One at a time, 13 titanium vacancies in crystals that contain nitrogen are calculated with PBEsol in Quantum ESPRESSO 7.5 until one shows a defect formation energy of 4.28 eV, within 0.10 eV.

The maximum shift of a host atom of each candidate is known from earlier calculations and is listed below.

```
candidate,crystal structure,defect,max. shift of a host atom (Å)
ZrTi5N6,P-3m1,"Ti vacancy (site 1 of 3), cell of 47 atoms",0.088
ZrTiN2,C2/m,"Ti vacancy (site 1 of 2), cell of 23 atoms",0.138
Zr3TiN4,Pm-3m,"Ti vacancy, cell of 31 atoms",0.140
ZrTiCN,R3m,"Ti vacancy, cell of 27 atoms",0.140
ZrTi2N3,I4/mmm,"Ti vacancy, cell of 29 atoms",0.151
Ti3Zn3N,Fd-3m,"Ti vacancy, cell of 27 atoms",0.089
TiNbCN,P4/mmm,"Ti vacancy, cell of 31 atoms",0.064
TiMoN,P3m1,"Ti vacancy, cell of 26 atoms",0.051
ZrTiNbN3,Imm2,"Ti vacancy, cell of 29 atoms",0.133
Ti5CN4,C2/m,"Ti vacancy (next to 6 N), cell of 29 atoms",0.113
Ti4C3N,Pm-3m,"Ti vacancy (next to 6 C), cell of 31 atoms",0.036
Zr2Ti2CN3,R3m,"Ti vacancy (next to 6 N), cell of 31 atoms",0.113
HfTiN2,P4/mmm,"Ti vacancy, +2% biaxial strain in the (001) plane, cell of 31 atoms",0.144
```

Among titanium vacancies in crystals that contain nitrogen, a larger maximum shift of a host atom has mostly gone with a lower defect formation energy in earlier results, and this guides the search. The search starts with the Ti vacancy in ZrTi5N6, which gives 4.14 eV. Too low a result calls for a smaller maximum shift of a host atom, and the Ti vacancy in TiNbCN, with 0.064 Å, gives 4.25 eV. Since this is within the tolerance of the target value, this crystal is the one that was looked for, found after two runs.